Calculations with HSE06@PBE in GPAW 26.7.0 were run to find the pressure that brought the band gap of MgPbS2 (P3m1) to 1.59 eV within 0.02 eV. Before these calculations, all structures were relaxed with r2SCAN. Only the settings 0, 2, 4 and 8 GPa were available for runs.

At 0 GPa, the initial run yielded 1.83 eV.
Since the first run was already at the limit of the range and gave too high a value, the remaining settings all lay in one direction. 2 GPa was selected next. Result: 1.71 eV.
By linear estimate from the two latest runs, the target lay near 4.0 GPa. The next run used 4 GPa and gave 1.60 eV.
This was within the tolerance, and the search ended after three runs.